Ir (fcc): adjusting the biaxial strain in the (001) plane to match a given Drude plasma energy

In this exercise we ask at which biaxial strain in the (001) plane the Drude plasma energy of Ir (fcc) reaches 10.94 eV, within 0.04 eV. We answer it with PBEsol calculations in the unnamed plane-wave code. Only the settings -3, -1.5, 0, +1.5 and +3 % are open to us, so we work with these.

As a starting point we take 0 %, which gives 10.70 eV. Since the result is too low and one point says nothing about the trend, we also try -1.5 %. This gives 10.97 eV. So -1.5 % is our answer, with 10.97 eV. We reached it in two runs.